**Screening crystals that contain zinc for a chosen value of minimum direct gap**

Which of the 12 crystals that contain zinc has a minimum direct gap of 0.7 eV, within 0.1 eV? We calculate the minimum direct gap of one candidate after another with PW91 in SIESTA.

For reference, the table lists the volume per atom of each candidate, taken from earlier calculations.

| candidate | structure | volume per atom (Å³) |
|---|---|---|
| Mg5Zn3S8 | R3m | 17.777 |
| ZnHgS2 | P3m1 | 23.064 |
| Mg2Zn2HgO5 | R3m | 13.358 |
| MgZnIn4O8 | F-43m | 13.430 |
| ZnCd2S3 | I-4m2 | 24.149 |
| Mg6ZnSe7 | R-3m | 20.938 |
| CdZnS2 | P-3m1 | 18.979 |
| Mg2ZnO3 | Immm | 9.883 |
| MgZnAl4O8 | F-43m | 9.849 |
| MgZn3O4 | Cm | 12.338 |
| LaZnPO | P4/nmm | 18.370 |
| Mg6ZnO7 | R-3m | 9.804 |

Since earlier results for crystals that contain zinc show that a larger volume per atom mostly comes with a smaller minimum direct gap, we choose the next candidate with this in mind.

Beginning with MgZnIn4O8, we find a minimum direct gap of 1.4 eV.

Since the result is above the target, we turn to a crystal with a larger volume per atom, namely Mg5Zn3S8 (17.777 Å³). It gives 1.1 eV.

A straight line through the last two results puts the target at a volume per atom of about 23.573 Å³. Of the candidates left, ZnHgS2 comes nearest with 23.064 Å³, and it gives 0.7 eV.

This is the crystal we were looking for, so the search ends here after three runs.